At which biaxial strain in the (001) plane does AlCoCuAg (I-4m2) reach an in-plane stress of 2.11 GPa, within 0.20 GPa? We settle this with PET-OMat-S calculations done in UPET. Only the settings -2, -1, +1 and +2 % are available for runs.

At -1 %, the starting point, the result is -1.42 GPa. Our current value was too low. Physics helps here: more stretching needs more tensile stress. That fixes the side of the next setting, +2 %, and the run there gave 2.02 GPa. This result is inside the tolerance, so the search is complete.